My target is a Fermi velocity of 6.92 ×10⁵ m/s for WMo3 (P2/m), with a tolerance of 0.02 ×10⁵ m/s. I vary the strain along [100] under uniaxial stress and calculate each setting with PBEsol in GPAW. For this question I am limited to the settings 0, +1.5, +3 and +4.5 %, and I cannot place runs between them.

I started at 0 %, which gives 7.13 ×10⁵ m/s. Since the first value, taken at one end of the available settings, was too high, the remaining candidates all lie on a single side. Next comes +1.5 %, and it gives 7.08 ×10⁵ m/s. I kept going in the same direction, to +4.5 %, since the last step was not large enough. This gave 6.67 ×10⁵ m/s. A straight line through the last two runs reaches the target at about +2.7 %. The nearest available setting is +3 %, which gives 6.91 ×10⁵ m/s. Since this is within the tolerance, no further runs were needed.